Finding the isotropic strain that sets the volume per atom of FeB (I4_1/amd)

We look for the isotropic strain at which FeB (I4_1/amd) has a volume per atom of 7.25 Å³, within 0.10 Å³. The runs use PBEsol in the unnamed plane-wave code. The available settings are -5.18, -4.24, -0.97 and 0 %. No other settings can be run.

Starting at 0 % yields 7.77 Å³. So far the result is too high. We know that a stretched lattice has more volume per atom. This points to -4.24 %, which gives 6.83 Å³. A linear estimate from the last two runs points to about -2.35 %. We run the nearest setting, -0.97 %, and get 7.55 Å³. Between -4.24 % and -0.97 % there is no further setting to try. Their results enclose the target of 7.25 Å³, yet neither meets the tolerance. The best is -0.97 %, at 7.55 Å³. A linear estimate puts the target at about -2.33 %.

The following table gives every run in sequence.

\begin{tabular}{lr}
\hline
strain (\%) & volume per atom (Å³) \\
\hline
0 & 7.77 \\
-4.24 & 6.83 \\
-0.97 & 7.55 \\
\hline
\end{tabular}